**Finding the pressure that gives La (P6_3/mmc) its wanted Debye temperature**

The task: find the pressure that gives La (P6_3/mmc) a Debye temperature of 170.4 K, within 0.5 K. We use PBEsol in VASP 6.6.1. The available runs use 0, 0.5, 1 and 1.5 GPa, and nothing lies in between.

We start at 1.5 GPa and obtain 180.0 K. The search starts at the end of the available range, but the value there is too high. As a result, every remaining candidate lies on one side, and 1 GPa comes next. It yields 176.7 K.

Drawing a straight line through the last two results, we expect the target at about 0.05 GPa. The closest setting we can use is 0 GPa, which yields 170.4 K. The result falls within the tolerance, which completes the search.